The question to be answered is which of 10 aluminium-doped crystals has a substitution energy of 0.474 eV, within 0.100 eV. The substitution energy is calculated for one candidate at a time with PBEsol in the unnamed code. Earlier calculations give the change in volume per atom of the candidates, which is tabulated below.

| candidate | crystal structure | defect | change in volume (%) |
|---|---|---|---|
| Ag | fcc | Al-doped, cell of 27 atoms | −0.2 |
| RuB2 | Pmmn | Al-doped, cell of 24 atoms | 4.7 |
| SnPb4TeSe4 | Cm | Al-doped, cell of 30 atoms | −2.4 |
| PbO2 | Pnma | Al-doped, cell of 24 atoms | −2.4 |
| ThLaPt4Si4 | Cmmm | Al-doped, cell of 30 atoms | 0.5 |
| WSi2 | I4/mmm | Al-doped, cell of 27 atoms | 0.9 |
| Fe | bcc | Al-doped, cell of 32 atoms | 0.6 |
| BaSn3S4 | Pm | Al-doped, cell of 32 atoms | −1.0 |
| Ta5Si3 | I4/mcm | Al-doped, cell of 32 atoms | 0.6 |
| V2GaC | P6_3/mmc | Al-doped, cell of 32 atoms | 0.1 |

For aluminium-doped crystals, earlier results indicate that the substitution energy is mostly higher where the change in volume per atom is larger. This trend is used in choosing the next candidate.

The first candidate chosen is Al-doped RuB2. Its substitution energy is calculated as 2.042 eV. The value lies above the target. A candidate with a smaller change in volume per atom is therefore needed, and Al-doped WSi2, with 0.9 %, is calculated, giving 3.226 eV. For Al-doped WSi2, the value departs from the target instead of approaching it, which shows that the change in volume per atom is not the only factor. The search goes on. Since the result exceeds the target, the next candidate should have a smaller change in volume per atom. Al-doped SnPb4TeSe4 is chosen (−2.4 %), and 0.406 eV is obtained. This crystal meets the target within the tolerance, and no further candidates are examined after three runs.